## Mg4SiGe (P4/mmm): minimum direct gap as a function of thickness of a film with (101) faces

Which thickness of a film with (101) faces gives Mg4SiGe (P4/mmm) a minimum direct gap of 0.676 eV? The tolerance is 0.020 eV. Runs with HSE03 in the unnamed code settle this. Relaxation of the structures was done separately, with LDA. Each run must use one of the settings 3.6, 7.2, 10.9 and 14.5 Å.

Run one is at 7.2 Å. It gives 0.998 eV. The target is lower. With one run only, the way to go is unclear. The next run is at 14.5 Å. It gives 0.680 eV. This value counts as a match for the target of 0.676 eV. The search ends here.